**A survey of crystals of space group Pmmm for a chosen maximum zone-centre phonon frequency without LO shift**

The aim is to identify one of 12 crystals of space group Pmmm with a maximum zone-centre phonon frequency without LO shift of 380.2 cm⁻¹, accurate to 20.0 cm⁻¹, and LDA calculations in CP2K are carried out candidate by candidate.

For each of the candidates, the volume per atom has already been calculated in earlier work, and these values are collected in the table below.

```
candidate,volume per atom (Å³)
Sc2AlInN4,10.630
CsKCa2Sb2,42.323
Ti3MoSi4,13.825
Cd3SiTe,24.007
CsKCa2As2,35.792
Pb4TeSe2S,27.611
GaCdCu,17.282
CsCdI2Br,36.384
ZrAlB4,9.056
Sn3Sb,27.296
Sc3AlN4,10.258
Mg3ZnF8,10.853
```

Earlier results for crystals of space group Pmmm point to a common trend: where the volume per atom is larger, the maximum zone-centre phonon frequency without LO shift is mostly lower. This relation guided the choice of candidates.

1. The first calculation, for Mg3ZnF8, returns 531.9 cm⁻¹.
2. The value lies above the target, which points to a candidate whose volume per atom is larger. For GaCdCu, with 17.282 Å³, the result is 246.7 cm⁻¹.
3. Joining the last two results by a straight line suggests a volume per atom near 14.273 Å³. The nearest remaining candidate is Ti3MoSi4, with 13.825 Å³, for which the result is 413.7 cm⁻¹.

After three runs, the search ends without a match. Both the accumulated results and the selection rule point to a volume per atom between 13.825 Å³ and 17.282 Å³ for the sought crystal, but no remaining candidate lies in this range, and the nearest result, 413.7 cm⁻¹, belongs to Ti3MoSi4.